To find which of 15 gallium-doped crystals comes within 0.080 eV of a substitution energy of 0.336 eV, I ran SevenNet-l3i5 in SevenNet 0.13.0 for one candidate at a time.

For each candidate, the change in volume per atom is known from previous calculations:

```
candidate     crystal structure                                                                 defect  change in volume (%)
SiGeSn2O8                  Cmmm                                             Ga-doped, cell of 48 atoms                  0.07
Si7Sn                     I-42m                                             Ga-doped, cell of 32 atoms                 -1.05
Si5Ge2                      R3m                                             Ga-doped, cell of 42 atoms                  0.68
MgZnO2                       Cm  Ga-doped, −1.5% biaxial strain in the (10-10) plane, cell of 36 atoms                  0.03
Si5GeSnC5                  P3m1                                             Ga-doped, cell of 48 atoms                  0.91
Si7Ge5                     P3m1                                             Ga-doped, cell of 36 atoms                  0.70
Ge2SiN4                   I-42d                                             Ga-doped, cell of 28 atoms                  0.90
FeCo3B4                      Pm                                             Ga-doped, cell of 32 atoms                  2.14
Ba2SrTi3O9                 P4mm                                             Ga-doped, cell of 30 atoms                 -0.82
Mg2Zn2Hg3Te7                 Cm                                             Ga-doped, cell of 28 atoms                  0.65
Co2NiSi6                  P-3m1                                             Ga-doped, cell of 36 atoms                  0.78
Cu2HgSiSe4                  I-4                                             Ga-doped, cell of 32 atoms                  0.63
GeTe                        R3m                                             Ga-doped, cell of 32 atoms                 -0.28
MgVAs2                 P6_3/mmc                                             Ga-doped, cell of 32 atoms                  1.59
MoSi4C5                    P3m1                                             Ga-doped, cell of 40 atoms                  1.20
```

Earlier results for gallium-doped crystals show that those with a larger change in volume per atom mostly have a higher substitution energy. I used this to choose the candidates.

Ga-doped MgZnO2 comes first. The calculation gives -0.461 eV. That is too low, so the next candidate has a larger change in volume per atom: Ga-doped Cu2HgSiSe4, at 0.63 %. It gives -0.467 eV. Against the rule of thumb, Ga-doped Cu2HgSiSe4 moved the value away from the target. The change in volume per atom evidently does not decide alone. I continued from there. Since the value is too low, the next choice is Ga-doped Si5GeSnC5, whose change in volume per atom is larger at 0.91 %. The result is 1.215 eV. The last two results give a linear estimate of about 0.76 % for the change in volume per atom. Among the remaining candidates, Ga-doped Co2NiSi6 is nearest at 0.78 %. It gives 0.547 eV. Too high. I moved to a smaller change in volume per atom with Ga-doped Mg2Zn2Hg3Te7 (0.65 %), which gives 0.356 eV. The result for Ga-doped Mg2Zn2Hg3Te7, 0.356 eV, meets the target of 0.336 eV. That took five runs.